Goal: find the biaxial strain in the (001) plane at which AlGa4P5 (Imm2) has a band gap of 1.315 eV, within 0.030 eV. We use PBE calculations in Quantum ESPRESSO. Values are available at -3.6, -2.4, -1.2 and 0 %. Other settings have no entries.

The search begins at -1.2 %, with a result of 1.508 eV. This is above the target, and the direction is not yet known. The next run is at 0 % and gives 1.634 eV.

A linear estimate from the last two runs gives about -3.0 %. We run at the nearest setting, -3.6 %, and get 1.245 eV. A linear estimate places the target at about -3.0 %. So the next run is at -2.4 %, which gives 1.379 eV. There is no setting within the tolerance. The target, 1.315 eV, lies between the results for -3.6 % and -2.4 %. No other setting falls between these two. Of the two, -2.4 % is closer, with 1.379 eV. A linear estimate for the target is about -3.0 %.

The following table gives every run in order.

```
strain (%)  band gap (eV)
-1.2                1.508
0                   1.634
-3.6                1.245
-2.4                1.379
```